Setting the strain along [001] under uniaxial stress to reach a target uniaxial stress in AlGa2InO6 (Cm)

The aim was a uniaxial stress of −4.271 GPa for AlGa2InO6 (Cm), within 0.400 GPa, by varying the strain along [001] under uniaxial stress. Calculations used MACE-MPA-0 in MACE. Only -2, -1, +1 and +2 % are available as settings for the runs.

At −1 %, the result is −2.109 GPa. The current result is too high. Because more stretching needs more tensile stress, the search moved to −2 %, which gave −4.255 GPa. The target was −4.271 GPa, and this result is within the tolerance. The search ended after two runs.